The task is to find the pressure at which the lattice parameter a of LaYMgO4 (I4mm) reaches 3.80 Å, to within 0.01 Å. Calculations with WC in Quantum ESPRESSO are used to answer it. For this study, calculations are possible at 0, 2, 4 and 6 GPa and at no other setting.

Starting at 0 GPa, the value obtained is 3.82 Å. The result stands too high, and pressure usually shortens the lattice parameters. On that basis 2 GPa is chosen next and gives 3.80 Å. The search is complete after two runs: 2 GPa, with a value of 3.80 Å.